## On the thickness of a film with (100) faces required for a given mean nearest-neighbour distance of ZrSO (P4/nmm)

At what thickness of a film with (100) faces does the mean nearest-neighbour distance of ZrSO (P4/nmm) reach 2.299 Å, to within 0.002 Å? This question is addressed here by calculations with r2SCAN in VASP. The set of settings at which calculations were possible is limited to 3.6, 5.4, 7.2 and 9 Å.

The search begins at 5.4 Å, where the value obtained is 2.279 Å.

This falls below the target. A second calculation, at 9 Å, is needed to determine the direction of change, and it gives 2.300 Å. This lies within the tolerance around the target of 2.299 Å, and the search ends after two runs.